Task: determine the thickness of a film with (10-10) faces for which the work function of AlAg (R-3m) equals 4.336 eV to within 0.004 eV, using PBEsol calculations in VASP. Only 4.2, 5.1, 5.9 and 6.7 Å may be used as settings for the runs.

We start at 4.2 Å and obtain 4.473 eV. The first run, at the outermost setting, gave a value that is too high. With that, the search can only move in one direction. Next comes 5.1 Å, with a result of 4.395 eV. Right direction, but not far enough. The next run, at 6.7 Å, gives 4.339 eV. This is within the tolerance of the target, so the search ends here.